## Finding the biaxial strain in the (100) plane that gives Rb3NbO8 (I-42m) a chosen mean nearest-neighbour distance

The question here is at which biaxial strain in the (100) plane the mean nearest-neighbour distance of Rb3NbO8 (I-42m) reaches 1.884 Å, to within 0.001 Å. We answer it with MACE-MPA-0 calculations in MACE. Keep in mind that the search is limited to the settings -1.5, -1, -0.5 and 0 %, because runs can only be carried out at these.

A first run at 0 % returns 1.891 Å. The result so far is too high. Since stretching a crystal usually moves its atoms apart, the next setting should lie on the side that corrects this, so we ran −1 %, which gave 1.883 Å. That is close enough to the target of 1.884 Å, and no further runs were needed. In total the search took two runs. To reach 1.884 Å exactly, one would need about −0.875 %, as interpolation between the runs shows.